Using Stillinger-Weber in LAMMPS 22 Jul 2025, we searched among 10 films with (110) faces for one whose surface energy is 2.426 J/m², allowing a deviation of 0.020 J/m², and calculated the candidates one by one.

Earlier calculations have already given the mean nearest-neighbour distance for every candidate, and these values are collected in the following table.

```
candidate     crystal structure    film  mean nearest-neighbour distance (Å)
ZnSe(110)           zinc blende   8.0 Å                                 2.45
HgSe(110)           zinc blende  17.4 Å                                 2.63
Zn2CdS3(110)             Cmc2_1  11.7 Å                                 2.38
HgZnTe2(110)              I-42d  13.4 Å                                 2.68
Cd3SeS2(110)             Cmc2_1   6.3 Å                                 2.54
HgS(110)            zinc blende   6.2 Å                                 2.54
CdZnS2(110)               I-42d   7.9 Å                                 2.40
HgTe(110)           zinc blende  11.5 Å                                 2.80
GaN(110)            zinc blende   7.9 Å                                 1.95
CdSe(110)           zinc blende  10.9 Å                                 2.62
```

Earlier results for films with (110) faces show that those with a larger mean nearest-neighbour distance mostly have a lower surface energy, and this was used to guide the choice of candidates.

We began with Zn2CdS3(110) and obtained a surface energy of 1.063 J/m². The result was too low. We therefore chose a candidate with a smaller mean nearest-neighbour distance, GaN(110) with 1.95 Å, and obtained 2.416 J/m². The search therefore stopped with this crystal as the one being looked for.